### Screening bulk moduli of crystals that contain tin

Search among 10 crystals that contain tin for one with a bulk modulus of 212.4 GPa, with a tolerance of 5.0 GPa. The bulk modulus of each candidate is calculated in turn, with PBEsol in the unnamed plane-wave code.

The table below collects the volume per atom of each candidate, known from previous calculations.

| candidate | structure | volume per atom (Å³) |
|---|---|---|
| Zr6AlSnC2 | Fm-3m | 18.222 |
| NiCu2Pd3Sn2 | Pmmm | 14.550 |
| Zr2AuRhSn2 | R3m | 21.347 |
| Th5Sn3 | P6_3/mcm | 29.926 |
| CsSnF3 | cubic perovskite | 20.964 |
| WSn3O8 | Immm | 12.262 |
| Ge3Sn3Te3Se2S | Cm | 25.984 |
| TiSnO4 | Pmmm | 11.279 |
| Sn3PbSeS3 | Immm | 24.839 |
| SnPb3Te2Se2 | R3m | 30.246 |

Earlier results for crystals that contain tin show that those with a larger volume per atom mostly have a lower bulk modulus. This guides the choice among the candidates. For Zr6AlSnC2, the first candidate, the calculated bulk modulus is 145.6 GPa. With the value too low, TiSnO4 comes next for its smaller volume per atom of 11.279 Å³, and it gives 209.2 GPa. Found it. This crystal meets the tolerance after two runs.